This entry records the search for the strain along [0001] under uniaxial stress at which the density of AlGa2P3 (P3m1) reaches 3.571 g/cm³, within 0.004 g/cm³. Each run is a PBEsol calculation performed in VASP 6.6.1. Calculations are available only at the following settings: -2, -1, 0, +1 and +2 %.

The initial setting is 0 %, and the corresponding result is 3.551 g/cm³.

So far the result is too low. It is known that stretching a crystal usually lowers its density. The search therefore moves to -1 %, which yields 3.572 g/cm³. The result is within the tolerance, so no further run is needed. In total, two runs were made.